This section searches 10 crystals that contain calcium for one whose bulk modulus is 66.27 GPa, within 2.00 GPa. Each candidate is calculated in turn with PBEsol in VASP. Values of the formation energy for all candidates come from earlier calculations and are shown here.

```
candidate    structure  formation energy (eV/atom)
CaF2          fluorite                      -3.967
CaZn2P2          P-3m1                      -0.713
Ca2MgTe3         P-3m1                      -1.365
CaLiAs           P-6m2                      -0.917
CaAlAs            P3m1                      -0.607
CaLa            P4/mmm                       0.124
Ca3AsBr3         Pm-3m                      -1.889
CaPbO2            Pmma                      -1.996
Ca3PbF8          Pm-3m                      -3.549
BaSrCa2Sb2O       Imm2                      -1.638
```

Since earlier results for crystals that contain calcium show that those with a higher formation energy mostly have a lower bulk modulus, the formation energy of each candidate offered a guide to where its bulk modulus would lie. For the first candidate, BaSrCa2Sb2O, the calculated bulk modulus is 40.09 GPa. The result lies below the target. The next candidate therefore has a lower formation energy: CaF2, at -3.967 eV/atom, which gives 87.45 GPa. The result lies above the target. The next candidate therefore has a higher formation energy: Ca3AsBr3, at -1.889 eV/atom, which gives 37.83 GPa. The last two results, joined by a straight line, point to a formation energy of about -3.080 eV/atom. Running Ca3PbF8 (-3.549 eV/atom), the nearest remaining, gives 83.95 GPa. With the value too high, a candidate with a higher formation energy follows. CaPbO2, whose formation energy is -1.996 eV/atom, gives 65.21 GPa. The crystal therefore meets the condition, and no further candidates need to be checked.